Finding a crystal with a chosen substitution energy among tin-doped crystals

Which of 11 tin-doped crystals has a substitution energy of 2.7 eV, within 0.1 eV? The substitution energy is calculated for one candidate at a time with PBEsol in the unnamed plane-wave code. The following values of distance to the site's neighbours come from earlier calculations on the candidates.

```
candidate    crystal structure                      defect  mean distance to neighbours (Å)
VO2                   P4_2/mnm  Sn-doped, cell of 24 atoms                            2.049
La2MgZn3Al4              P-4m2  Sn-doped, cell of 30 atoms                            2.699
Zr3AlIn2                P4/mmm  Sn-doped, cell of 24 atoms                            3.024
AlInB2P4                  Amm2  Sn-doped, cell of 32 atoms                            2.479
Si4GeC2                    R3m  Sn-doped, cell of 42 atoms                            2.505
Sr3SiO                    Pnma  Sn-doped, cell of 40 atoms                            3.432
Al2Ga4Sb5As               P3m1  Sn-doped, cell of 48 atoms                            2.619
InTe                 rock salt  Sn-doped, cell of 32 atoms                            3.100
Al2GaInO6                   Cm  Sn-doped, cell of 40 atoms                            2.101
Nb2GaC                P6_3/mmc  Sn-doped, cell of 32 atoms                            2.999
Ga2Mo2C               P6_3/mmc  Sn-doped, cell of 40 atoms                            2.915
```

Earlier results for tin-doped crystals show that those with a larger distance to the site's neighbours mostly have a lower substitution energy. This guides the choice of the next candidate.

1. Starting with Sn-doped Al2GaInO6, the substitution energy comes out at 1.3 eV.
2. Too low, so Sn-doped VO2 is tried next, with a smaller distance to the site's neighbours of 2.049 Å. Its result is 2.7 eV.

That matches the target of 2.7 eV, and the search stops with this crystal.